The target is a lattice parameter a of 3.900 Å for SiGe (P-6m2), to within 0.001 Å. Runs with SCAN in VASP 6.6.1 at different values of the pressure are used to locate it. Only the settings 0, 0.5, 1, 1.5 and 2 GPa were available for the runs.

Starting at 1.5 GPa, we obtain 3.885 Å. Because pressure usually shortens the lattice parameters, a result that is too low tells us which side of the range to try next. We therefore choose 0.5 GPa and obtain 3.900 Å. The search is therefore complete after two runs.